Which of the crystals that contain strontium has the wanted minimum direct gap

From 11 crystals that contain strontium, find one with a minimum direct gap of 3.1 eV, to within 0.1 eV. Candidates are calculated singly with LDA in GPAW. The crystal structures were relaxed beforehand with another method, HSE06. For all candidates, the mean atomic mass is given below:

| candidate | mean atomic mass (u) |
|---|---|
| SrCN2 (R-3m) | 31.91 |
| SrAgBiSe3 (P2_1/m) | 106.90 |
| SrHfO3 (I4/mcm) | 62.82 |
| SrZnAsF (P4/nmm) | 61.73 |
| Sr2SnO4 (Cmce) | 51.14 |
| BaSrSnO4 (Cmc2_1) | 58.24 |
| SrAlGaSe4 (P4/nbm) | 71.46 |
| BaSrPb2O6 (Imm2) | 73.53 |
| Ba2SrS3 (Immm) | 76.41 |
| SrAu2SiS4 (I222) | 79.74 |
| BaSrScBiO6 (R3) | 57.49 |

Among crystals that contain strontium, a higher mean atomic mass has mostly gone with a smaller minimum direct gap in earlier results, so the search uses this as a guide.

Candidate one, BaSrScBiO6, has a minimum direct gap of 2.2 eV.

Below the target: a lower mean atomic mass is needed, and Sr2SnO4, at 51.14 u, gives 3.1 eV.

Result: Sr2SnO4 has the sought value, 3.1 eV, found after two runs.